Calculations with PBEsol in Quantum ESPRESSO 7.5 serve to find the biaxial strain in the (001) plane that brings the minimum direct gap of CaF2 (fluorite) to 7.541 eV, to within 0.020 eV. Calculations are available only at -1, 0, +1 and +2 %, so the answer must be chosen from these settings.

A first calculation at +2 % yields 7.170 eV. A value below the target at the extreme first setting leaves only the settings on one side. Of these, +1 % comes next and yields 7.340 eV. A linear estimate from the last two results puts the target at about -0.2 %, so the run is made at 0 %, the closest setting available, and gives 7.504 eV. As the previous step helped but did not suffice, the setting is moved on to -1 %. The result is 7.546 eV. This agrees with the target of 7.541 eV within the tolerance, so the search ends after four runs. An interpolation between runs gives about -0.88 % as the setting for exactly 7.541 eV.